At which biaxial strain in the (001) plane does the strain normal to the plane of Al5SbAs4 (I-4m2) reach -1.05 %, within 0.10 %? We answer this with PBE+D3(BJ) calculations in CP2K 2026.2. Keep in mind that runs are possible only at -1, -0.5, +0.5 and +1 %.

We start at -1 % and obtain 0.99 %.

The current value is too high, and since a crystal that is stretched in a plane usually gets thinner across it, we choose +0.5 % for the next run. It yields -0.50 %.

The linear estimate from the two latest results is about +1.05 %. The closest setting to that is +1 %, which gives -1.01 %.

That is within the tolerance, and the search ends here.